To find the biaxial strain in the (100) plane that brings the mean nearest-neighbour distance of Sr3SiO (Imma) to 2.655 Å within 0.001 Å, a series of PBEsol calculations was run in Quantum ESPRESSO 7.5. Calculations are, however, available only at -0.5, 0, +0.5 and +1 %, so the answer must be drawn from these settings alone.

We begin at -0.5 %, which gives 2.634 Å. Because stretching a crystal usually moves its atoms apart, a value that is too low indicates which side of the range to explore. The next run, at 0 %, yields 2.641 Å.

On a linear estimate, the target should be met at approximately +1.00 %. The closest setting on offer is +1 %, and there the result is 2.655 Å. This falls within the tolerance, and the search concludes after three runs.